The task is to find, among 12 crystals that contain aluminium, a crystal whose effective hole mass is 0.95 mₑ, to within 0.06 mₑ. Each candidate is calculated in turn with WC in FLEUR MaX-R8.1. The crystal structures were relaxed beforehand with r2SCAN, a different method from the one used for these values. We begin with what is already known. Earlier calculations provide the band gap for every candidate, and these values are collected here.

| candidate | structure | band gap (eV) |
|---|---|---|
| LaAl2BiO6 | P-3m1 | 2.1 |
| MgAl2C2 | P-3m1 | 1.7 |
| LaScAl2O6 | P-3m1 | 3.5 |
| BeAl2C2 | P-3m1 | 1.0 |
| ZnAlSbTe | R3m | 1.0 |
| Sc2AlN3 | Immm | 0.4 |
| AlIn2N3 | Immm | 0.9 |
| AlAuS2 | P6_3/mmc | 1.5 |
| LaYAl2O6 | P-3m1 | 3.4 |
| LiAlS2 | P6_3/mmc | 1.9 |
| LaLuAl2O6 | P-3m1 | 3.2 |
| Sr2AlSbO6 | Fm-3m | 2.3 |

The choice is guided by earlier results for crystals that contain aluminium. In these, a larger band gap mostly comes with a larger effective hole mass.

1. For the first candidate, BeAl2C2, the effective hole mass is 0.52 mₑ.
2. Below the target: a larger band gap is needed, and MgAl2C2, at 1.7 eV, gives 0.62 mₑ.
3. As the value falls short of the target, a crystal with a larger band gap is chosen next. This is Sr2AlSbO6, at 2.3 eV, and the result is 0.93 mₑ.

Since the result lies within the tolerance of the target, this is the crystal we were searching for.